### Searching among crystals that contain mercury for a given formation energy

Task: among 8 crystals that contain mercury, find one with a formation energy of -0.2280 eV/atom ± 0.0200 eV/atom. Each candidate is calculated separately with LDA in GPAW.

Table: mean nearest-neighbour distance of each candidate, from earlier calculations.

```json
[
  {"candidate": "MgHgSe2 (R3m)", "mean nearest-neighbour distance (Å)": 2.568},
  {"candidate": "MgBeHgS3 (P3m1)", "mean nearest-neighbour distance (Å)": 2.259},
  {"candidate": "ZnHg3Te4 (P-4m2)", "mean nearest-neighbour distance (Å)": 2.716},
  {"candidate": "TiHg2Se4 (I-4)", "mean nearest-neighbour distance (Å)": 2.456},
  {"candidate": "ZnHg2SeS2 (I-4m2)", "mean nearest-neighbour distance (Å)": 2.438},
  {"candidate": "Nb3Hg (Pm-3n)", "mean nearest-neighbour distance (Å)": 2.670},
  {"candidate": "AgAuHgSiS4 (I-4)", "mean nearest-neighbour distance (Å)": 2.271},
  {"candidate": "Hg4TeS3 (P-43m)", "mean nearest-neighbour distance (Å)": 2.568}
]
```

The mean nearest-neighbour distance serves as a guide here, since earlier results for crystals that contain mercury show that a larger mean nearest-neighbour distance mostly comes with a higher formation energy.

Starting with MgHgSe2, the formation energy comes out at -0.7188 eV/atom.

Since that is too low, ZnHg3Te4, with a larger mean nearest-neighbour distance of 2.716 Å, is next. Result: -0.2140 eV/atom.

This crystal matches the target value -0.2280 eV/atom, so the search stops after two runs.